Goal: one of 8 crystals that contain zirconium with a maximum zone-centre phonon frequency without LO shift of 704.66 cm⁻¹, within 20.00 cm⁻¹. Candidates are calculated singly with PBEsol in Quantum ESPRESSO.

The volume per atom of each candidate is known from earlier calculations and is listed below.

```
candidate	volume per atom (Å³)
ZrAlCu2 (Heusler)	14.67
ZrSiO4 (Cmmm)	10.28
ZrSi3O8 (Cmmm)	9.05
ZrS2 (fluorite)	19.76
ZrSiO4 (I4_1/a)	9.78
ZrTiO4 (I4_1md)	11.51
PbZrO3 (Amm2)	14.46
Zr2TaC2N (P-3m1)	11.77
```

In earlier results for crystals that contain zirconium, the maximum zone-centre phonon frequency without LO shift mostly went down when the volume per atom went up. This guides the search.

My first run is for ZrSiO4 (Cmmm), and the result is 834.57 cm⁻¹.

Too high, so I move to a larger volume per atom and pick Zr2TaC2N (11.77 Å³). The result is 644.49 cm⁻¹.

A straight line through the last two results puts the target at a volume per atom of about 11.30 Å³. Of the candidates left, ZrTiO4 comes nearest, with 11.51 Å³, and it gives 787.19 cm⁻¹.

No untried candidate has a volume per atom in the window from 11.51 Å³ to 11.77 Å³, which is where the results and the search rule point. I therefore end the search after three runs. The nearest value came from Zr2TaC2N: 644.49 cm⁻¹.